This search seeks the pressure for which the maximum zone-centre phonon frequency without LO shift of AlCuAg2 (P4/mmm) equals 274.3 cm⁻¹ within 3.0 cm⁻¹. All runs are PBEsol calculations in VASP 6.6.1. Only the settings 0, 4, 8 and 16 GPa are available for calculation.

A first calculation at 8 GPa gives 289.5 cm⁻¹.
The result is above the target. A second run at 0 GPa is needed to find the direction. It gives 258.1 cm⁻¹.
From a straight line through the last two results, the target lies at about 4.1 GPa. The next run is at 4 GPa and gives 274.8 cm⁻¹.
This is within the tolerance. The search is complete.

The runs described above are summarized below in the order in which they were performed.

| pressure (GPa) | max. phonon at Γ, no LO shift (cm⁻¹) |
|---|---|
| 8 | 289.5 |
| 0 | 258.1 |
| 4 | 274.8 |